Which of 12 crystals that contain hafnium has a band gap of 2.83 eV, within 0.20 eV? We calculate the band gap with PBEsol in the unnamed code, one candidate at a time.

Earlier calculations give the shortest interatomic distance of each candidate, as the following table lists.

| candidate | shortest distance (Å) |
|---|---|
| Hf3N4 (Fd-3m) | 2.07 |
| HfO2 (Pca2_1) | 2.03 |
| HfGe2 (Cmcm) | 2.60 |
| HfO2 (Pnma) | 2.12 |
| HfSiO4 (I4_1/amd) | 1.63 |
| HfO2 (P2_1/c) | 2.04 |
| HfRu (CsCl type) | 2.78 |
| HfO2 (rutile) | 2.08 |
| Hf2PbC (P6_3/mmc) | 2.27 |
| Cs2HfI6 (Fm-3m) | 2.83 |
| Hf2Al4C5 (R-3m) | 1.94 |
| SrHfO3 (cubic perovskite) | 2.05 |

To choose among the candidates, the search uses what earlier results show for crystals that contain hafnium, namely that a larger shortest interatomic distance mostly comes with a smaller band gap.

We begin with Hf2PbC and obtain 0.00 eV.

A smaller shortest interatomic distance should raise the value, so we try HfSiO4 (1.63 Å) and find 5.38 eV.

A linear estimate from the last two results points to a shortest interatomic distance near 1.93 Å. The closest remaining candidate is Hf2Al4C5 (1.94 Å), which yields 0.00 eV.

The results collected so far and the rule behind the search point to a shortest interatomic distance between 1.63 Å and 1.94 Å. The untried candidates do not reach into this window, so the search closes without a find. Of the crystals computed, HfSiO4 comes closest, with 5.38 eV.